Which of 10 crystals that contain magnesium has a minimum direct gap within 0.070 eV of 2.687 eV? Candidates are calculated one by one with PBEsol in GPAW 26.7.0.

Earlier calculations provide the mean nearest-neighbour distance of all candidates. They are collected in the table below.

| candidate | structure | mean nearest-neighbour distance (Å) |
|---|---|---|
| Mg2SnO4 | Imma | 2.0227 |
| Mg2HfTiO6 | Fm-3m | 2.0960 |
| MgS2 | R-3m | 2.2576 |
| MgAg2GeTe4 | I-4 | 2.6700 |
| Sr2MgB2Se6 | C2/m | 2.2210 |
| MgCd2S3 | I-4m2 | 2.4828 |
| Na2MgSnSe3S | Cm | 2.5465 |
| MgPb2Se3 | P-3m1 | 2.9047 |
| Mg4Te3Se | P-4m2 | 2.7127 |
| MgIn2O4 | spinel | 2.0757 |

The candidates are crystals that contain magnesium. For such crystals that contain magnesium, earlier results link a larger mean nearest-neighbour distance with a smaller minimum direct gap in most cases. The choice relies on this link. MgPb2Se3 is calculated first and gives 0.390 eV. The value falls short of the target, so the search moves to a smaller mean nearest-neighbour distance. Mg2SnO4, at 2.0227 Å, gives 2.723 eV. The calculation for Mg2SnO4 gives 2.723 eV, which meets the target of 2.687 eV after two runs.